We sought, among 12 crystals of space group Pm-3m, a crystal with a shear modulus of 32.7 GPa, within 4.0 GPa. The shear modulus was calculated for one candidate at a time with PET-OMat-S in UPET 0.3.1. The mean nearest-neighbour distance of each candidate, as known from earlier calculations, is listed in the table below.

```
candidate  mean nearest-neighbour distance (Å)
BaB6                                     1.952
Ti3GaN4                                  2.136
La3InC                                   2.838
Sc3AlGe                                  2.721
Mg3PH3                                   2.411
Mg3AsH3                                  2.470
Li8Te3S                                  2.642
GaCd3C                                   2.531
TlMo3N                                   2.271
Mg3SbH3                                  2.625
ScHfCo2                                  2.698
Cu3SbTe4                                 2.877
```

Previous results for crystals of space group Pm-3m show a general tendency for the shear modulus to be lower when the mean nearest-neighbour distance is larger, and candidates were chosen with this in mind.

Starting with TlMo3N, the calculated shear modulus is 103.7 GPa.

The value lies above the target. The next candidate, Sc3AlGe, has a larger mean nearest-neighbour distance of 2.721 Å and yields 38.1 GPa.

This is too high, so a crystal with a larger mean nearest-neighbour distance was chosen next: La3InC, with a mean nearest-neighbour distance of 2.838 Å. It gives 35.2 GPa.

This crystal meets the requirement, and no further candidates were examined.